Calculations with PET-OMat-S in UPET were made one candidate at a time to find which of 12 crystals of three elements had a Debye temperature of 150.9 K, with a tolerance of 10.0 K.

Before the search, the mean atomic mass of every candidate was available. These values are listed in the table that follows.

| candidate | mean atomic mass (u) |
|---|---|
| CrMoB8 (C2/m) | 23 |
| SrMgO2 (Pnma) | 36 |
| TiFePd (Imma) | 70 |
| MnNi2O4 (spinel) | 34 |
| TaNbRe2 (C2/m) | 162 |
| NbCoCu (Imma) | 72 |
| GaIn3N4 (Pm) | 59 |
| TiPdTe4 (P-3m1) | 111 |
| Mn2Al3Co (P4/mmm) | 42 |
| Hf4GaN3 (P6_3/mmc) | 103 |
| ZrRuSb (P31m) | 105 |
| CoPt3Si8 (R-3m) | 72 |

In choosing among the candidates, use was made of earlier results for crystals of three elements: those with a higher mean atomic mass had mostly shown a lower Debye temperature. For Hf4GaN3, the first candidate, the Debye temperature was 423.7 K. Too high a value led to TiPdTe4, whose mean atomic mass of 111 u was higher. The calculation gave 147.1 K. This met the target: TiPdTe4 gave 147.1 K, and no further candidates were needed.